# Selection of a crystal from point defects in crystals that contain zirconium for a set change in volume per atom

The question addressed was which of 13 point defects in crystals that contain zirconium would have a change in volume per atom of 4.2 % with a tolerance of 0.1 %. Calculations with PBE+D3(BJ) in the unnamed code were performed on one candidate at a time. Earlier calculations had already provided the distance to the site's neighbours for each candidate, as shown below.

```
candidate   crystal structure                                                             defect  mean distance to neighbours (Å)
ZrTi2SnTe8               P2/m                                         Al-doped, cell of 48 atoms                             2.79
ZrSnSe4                 P-3m1                                                           11.1% In                             2.78
ZrHf2Se6                 C2/m                                         Te-doped, cell of 54 atoms                             2.87
ZrTiSe2S2                P3m1                                                           12.5% As                             2.61
ZrSn2SeS5                P3m1                                         As-doped, cell of 36 atoms                             2.72
ZrHfBr8                    P2                                          S-doped, cell of 40 atoms                             2.37
ZrHfS4                  P-3m1                                         Nb-doped, cell of 54 atoms                             2.48
ZrHfTe2S2                P3m1                                                            12.5% I                             2.94
Zr2TeS3                  P3m1  I-doped, +3% biaxial strain in the (0001) plane, cell of 24 atoms                             3.04
ZrHf2Se5S                P3m1                                         Sc-doped, cell of 63 atoms                             2.68
ZrGeTe4                Cmc2_1                                         Sb-doped, cell of 36 atoms                             2.93
Zr2Hf3Se10              P-3m1                                         Sb-doped, cell of 45 atoms                             2.89
Zr3Se4S2                   R3                                         As-doped, cell of 36 atoms                             2.65
```

The choice of candidates was guided by earlier results for point defects in crystals that contain zirconium, in which the change in volume per atom was mostly larger where the distance to the site's neighbours was larger.

The search began with Nb-doped ZrHfS4, which gave a change in volume per atom of −1.0 %. As the value fell short of the target, the next candidate was I-doped Zr2TeS3, whose distance to the site's neighbours was larger at 3.04 Å. The result was 4.2 %. With this result the search was complete, as the crystal met the target.